AlF3 (ReO3 type) and biaxial strain in the (001) plane: a step-by-step search for a wanted volume per atom

Suppose we want the volume per atom of AlF3 (ReO3 type) to be 11.20 Å³, within 0.03 Å³. At which biaxial strain in the (001) plane does this happen? We find out through calculations with r2SCAN, run in VASP. Only -3, -2, -1 and 0 % are available as settings for the runs, and any answer must be chosen from among them.

We begin with a first run at -1 %, which gives 11.39 Å³. Since the result so far is too high and since stretching a crystal usually gives it more volume, the sensible next step is -2 %. Running it gives 11.19 Å³. That result is close enough to the target, 11.20 Å³, and the search ends after two runs. Between the runs, the value would pass through exactly 11.20 Å³ at about -1.95 %, according to interpolation.